# Looking through crystals of three elements for a target value of degree of spin polarisation near the Fermi level

Target: a degree of spin polarisation near the Fermi level of 73.67 %, within 3.00 %, for one of 8 crystals of three elements. Calculations are done one at a time with optB88-vdW in VASP. Relaxation of the structures was done separately, with PBE+D3(BJ), before the runs listed here. Candidates with their known mean atomic mass:

```
candidate        mean atomic mass (u)
VPSe4 (P-6m2)                   66.30
HfVS4 (C2/m)                    59.61
HfVS4 (P2/m)                    59.61
Re2TeSe3 (P3m1)                122.82
VPtSe4 (C2/m)                   93.65
VSnSe4 (P2/m)                   80.92
VPtTe4 (C2/m)                  126.07
VPtS4 (C2/m)                    62.38
```

For crystals of three elements, earlier results link a higher mean atomic mass with a lower degree of spin polarisation near the Fermi level in most cases. Candidates are picked with this in mind.

The first calculation, for HfVS4 (P2/m), gives 84.78 %.

Since the value is too high, a crystal with a higher mean atomic mass is chosen next. This is VPSe4, with 66.30 u, and it gives 18.31 %.

The result lies below the target. The next candidate therefore has a lower mean atomic mass: VPtS4, at 62.38 u, which gives 75.12 %.

This is the crystal that was looked for, so the search stops here.